### Screening crystals of space group C2 for a target band gap

Which of 10 crystals of space group C2 has a band gap of 0.971 eV, within 0.200 eV? We calculate the band gap for one candidate at a time with HSE06@PBE in GPAW 26.7.0. The crystal structures come from a prior relaxation with PBEsol. The table below lists the known mean atomic mass for every candidate.

```
candidate,mean atomic mass (u)
SnO2,50.24
Zr2SiGeO8,34.26
Si3Ge5Sn2,68.48
Na5LiBr2Cl4,35.29
GeO2,34.88
SiO2,20.03
Y2TaNbO8,48.30
BPS2O2,22.98
Si2GeSn3N8,42.64
Si2SnO6,30.10
```

Earlier results for crystals of space group C2 show that those with a higher mean atomic mass mostly have a smaller band gap. This guides the choice of the next candidate.

1. The search begins with Y2TaNbO8. Its band gap comes out at 5.646 eV.
2. Since the value is too high, the next choice is Si3Ge5Sn2, with a higher mean atomic mass of 68.48 u. The calculation returns 1.005 eV.

This crystal matches the target of 0.971 eV, so no further candidate is needed.